This section determines the strain along [001] under uniaxial stress that gives Ir2B3 (C2/m) a uniaxial stress of 3.825 GPa, within 0.400 GPa, from PET-OMAD-S calculations in UPET. The available settings are limited to -1.5, -0.75, +0.75 and +1.5 %.

The search begins at -1.5 %, which gives -4.304 GPa.
We know that more stretching needs more tensile stress. As the present value is too low, the search continues with +0.75 % and obtains 1.972 GPa.
A straight line through the last two runs reaches the target at about +1.41 %. The nearest available setting is +1.5 %, which gives 3.733 GPa.
The result meets the target of 3.825 GPa within the tolerance, so the search stops after three runs.